Aim: find the biaxial strain in the (001) plane at which NiPdSi2 (P2_1/m) has a density of 6.725 g/cm³ (tolerance 0.010 g/cm³). Method: WC, run in SIESTA. The available settings are -1.5, -0.75, 0, +0.75 and +1.5 %. No runs are possible between or beyond them.

First run at 0 %: 6.849 g/cm³. +0.75 % next, because the value is too high and stretching a crystal usually lowers its density. Result: 6.784 g/cm³. The last two runs, joined by a straight line, meet the target at roughly +1.43 %. Using +1.5 %, the nearest available, gives 6.720 g/cm³. That meets the target of 6.725 g/cm³ within tolerance. No further runs needed.

All runs described above are listed below in the order in which they were made.

| strain (%) | density (g/cm³) |
|---|---|
| 0 | 6.849 |
| 0.75 | 6.784 |
| 1.5 | 6.720 |